Exercise: find the strain along [0001] under uniaxial stress for which the mean nearest-neighbour distance of GaIn2P3 (P3m1) equals 2.495 Å to within 0.001 Å. We use GFN1-xTB, as implemented in tblite 0.8.0. The allowed settings are -0.75, 0, +0.75 and +1.5 %, and no others.

A first calculation at +0.75 % yields 2.499 Å. The value so far is too high. We know that stretching a crystal usually moves its atoms apart. This tells us which side to search. The next setting is -0.75 %, and it gives 2.490 Å. A straight line through the last two runs reaches the target at about +0.08 %. The nearest available setting is 0 %. It gives 2.495 Å. This is within the tolerance. The search ends here.